# Search over pressure for a target lattice parameter b in Y2Al3BN6 (Cm)

The task for Y2Al3BN6 (Cm) is to find the pressure that brings its lattice parameter b to 3.123 Å, within 0.002 Å, using PBE calculations in the unnamed code. Runs can be done at 0, 1.5, 3, 4.5 and 6 GPa only.

The search starts at 0 GPa, which gives 3.172 Å. Because pressure usually shortens the lattice parameters, a value that is too high means stepping toward 1.5 GPa. Result: 3.159 Å. The target should fall at about 5.7 GPa, going by a straight line through the last two runs. 6 GPa is the nearest available choice and gives 3.123 Å. This meets the tolerance. Search finished.